**GeSnSe2S2 (single layer): finding the strain along a shortest lattice vector under uniaxial stress that gives a target minimum direct gap**

At which strain along a shortest lattice vector under uniaxial stress does the minimum direct gap of GeSnSe2S2 (single layer) come to 0.346 eV, within 0.006 eV? This is determined here by calculations with WC, carried out in FLEUR. Before these calculations, all structures were relaxed with r2SCAN. Runs can be performed at -1, 0, +1 and +2 %, and at no settings in between.

The search begins at 0 %, with a result of 0.386 eV.
The first value lies above the target, but with only one point the direction is unclear. A second run at +1 % gives 0.425 eV.
A straight line through the last two runs reaches the target at about -1.0 %. The nearest available setting is -1 %, which gives 0.349 eV.
This meets the target of 0.346 eV within the tolerance, so the search stops after three runs.